Among 13 crystals of three elements, the one with a density of 4.079 g/cm³ is to be found, to within 0.200 g/cm³. The candidates are calculated one at a time in MACE 0.3.16 with MACE-MPA-0.

The following table lists the mean atomic mass of each candidate, which is already known.

| candidate | structure | mean atomic mass (u) |
|---|---|---|
| NaCdSb | Pnma | 85.72 |
| Cu2AgSn | Heusler | 88.42 |
| NaTaO3 | cubic perovskite | 50.39 |
| TiSiO4 | Pmmm | 23.32 |
| MgCu3O4 | P3m1 | 34.87 |
| V3Al3N8 | P-6 | 24.70 |
| Sn2Te3S | R-3m | 108.71 |
| Ga5Sb4As | I-4m2 | 91.06 |
| WGeC2 | P-4m2 | 70.12 |
| ZnPbTe2 | R-3m | 131.94 |
| Mn3AlC | Pm-3m | 40.76 |
| Sc2Ge2O7 | C2/m | 31.56 |
| YPtBi | half-Heusler | 164.32 |

The choice of candidates can be guided by earlier results for crystals of three elements. In those, the density was mostly higher when the mean atomic mass was higher.

The first candidate is NaCdSb, for which a density of 5.182 g/cm³ is obtained. The value is too high. The next candidate is therefore WGeC2, whose mean atomic mass of 70.12 u is lower, and 9.377 g/cm³ is found for it. The rule of thumb does not hold for WGeC2: its result has moved away from the target. Other factors besides mean atomic mass must play a part, and the search is continued. A lower mean atomic mass should bring the value down, so TiSiO4 is chosen, with 23.32 u. Its result is 4.125 g/cm³. The crystal that was sought has thus been found.